The volume per atom of Ni5Ru3Si2Ge2 (P3m1) should come to 11.80 Å³, within 0.02 Å³. The question is which biaxial strain in the (0001) plane achieves this, and PBEsol calculations in Quantum ESPRESSO 7.5 settle it. Runs were possible at a fixed set of values, namely -0.8, 0, +0.8 and +1.6 %.

The search begins at 0 %, which gives 11.89 Å³. A known effect guides the next step: stretching a crystal usually gives it more volume. The value so far is too high. So the search moves to -0.8 %. That run gives 11.80 Å³. This result is close enough to the target of 11.80 Å³. The search is over after two runs.